Finding the biaxial strain in the (001) plane at which FePt (P4/mmm) reaches a target volume per atom

The question is at which biaxial strain in the (001) plane the volume per atom of FePt (P4/mmm) reaches 13.421 Å³, within 0.020 Å³. We answer it with PBEsol calculations in VASP. Only -0.8, 0, +0.8 and +1.6 % are possible settings for a run here.

At 0 % the result is 13.312 Å³.

The current value is too low, and stretching a crystal usually gives it more volume. So the next run uses +0.8 %. The result is 13.415 Å³.

The result matches 13.421 Å³ within the tolerance, which ends the search after two runs.